Problem: find the thickness of a film with (001) faces for which the mean nearest-neighbour distance of CuAg (C2/m) is 2.621 Å, within 0.001 Å. Method: calculations with EAM, carried out in LAMMPS 22 Jul 2025. Only the settings 4.3, 8.6, 12.9 and 17.2 Å are available for the runs, so the answer has to be one of these.

The search begins with a run at 17.2 Å, which gives 2.627 Å. Next comes 8.6 Å, which gives 2.621 Å. It is chosen because the first run, made at the extreme setting, gave a value that was too high, so only settings on the opposite side are left to try. The search is therefore complete after two runs, with the result within the tolerance.